Among 10 crystals of space group P-4m2 that contain antimony, one with an elastic constant C44 of 32.3 GPa ± 1.0 GPa is sought. Each candidate is calculated in turn, using PET-MAD-S 1.6 in UPET 0.3.1.

The table below lists the mean nearest-neighbour distance of every candidate, taken from earlier calculations.

```json
[
  {"candidate": "AlGaIn2Sb2As2", "mean nearest-neighbour distance (Å)": 2.61},
  {"candidate": "Cs2AgBiSb2", "mean nearest-neighbour distance (Å)": 3.32},
  {"candidate": "In4Sb3P", "mean nearest-neighbour distance (Å)": 2.74},
  {"candidate": "InBSb2", "mean nearest-neighbour distance (Å)": 2.47},
  {"candidate": "La2CuPdSb4", "mean nearest-neighbour distance (Å)": 2.95},
  {"candidate": "In4Sb3N", "mean nearest-neighbour distance (Å)": 2.61},
  {"candidate": "Al3InSb4", "mean nearest-neighbour distance (Å)": 2.70},
  {"candidate": "NaIn3Sb2Te2", "mean nearest-neighbour distance (Å)": 2.85},
  {"candidate": "In4Sb3As", "mean nearest-neighbour distance (Å)": 2.77},
  {"candidate": "GaInSb2", "mean nearest-neighbour distance (Å)": 2.72}
]
```

Guide for the choice: in earlier results on crystals of space group P-4m2 that contain antimony, those with a larger mean nearest-neighbour distance mostly had a lower elastic constant C44. In4Sb3As is calculated first: 29.9 GPa. That is too low. Next comes a crystal with a smaller mean nearest-neighbour distance: GaInSb2, at 2.72 Å. It gives 31.6 GPa. This crystal satisfies the search for 32.3 GPa. Total: two runs.